**Selecting among films with (11-20) faces by ionisation energy**

Goal: an ionisation energy of 6.8 eV, within 0.1 eV, among 9 films with (11-20) faces. Candidates are run singly with r2SCAN+D3(BJ)-ATM in the unnamed code. The calculations used structures previously relaxed with PBE. Earlier calculations give the band gap for each candidate:

| candidate | crystal structure | film | band gap (eV) |
|---|---|---|---|
| ZnHg2SeS2(11-20) | P3m1 | 10.4 Å | 1.038 |
| Zn2Hg3Te3Se2(11-20) | R3m | 8.9 Å | 1.173 |
| AlIn4Sb3N2(11-20) | R3m | 6.2 Å | 0.146 |
| Al2Ga3AsP4(11-20) | R3m | 3.9 Å | 2.274 |
| AlInAs2(11-20) | R3m | 4.2 Å | 2.069 |
| MgZn3Se2S2(11-20) | P3m1 | 4.0 Å | 3.343 |
| CsKPtBr3Cl3(11-20) | R3m | 3.7 Å | 2.305 |
| Ge3Sn(11-20) | R3m | 4.2 Å, H-capped | 1.824 |
| Ga5As4P(11-20) | R3m | 8.1 Å | 1.376 |

Among films with (11-20) faces, a larger band gap has mostly gone with a higher ionisation energy in earlier results. The search uses this to choose candidates.

Starting with ZnHg2SeS2(11-20), the calculated ionisation energy is 5.8 eV.

CsKPtBr3Cl3(11-20) follows, chosen for its larger band gap of 2.305 eV. Result: 6.8 eV.

That meets the target within the tolerance. This crystal is the one sought, and the search ends here.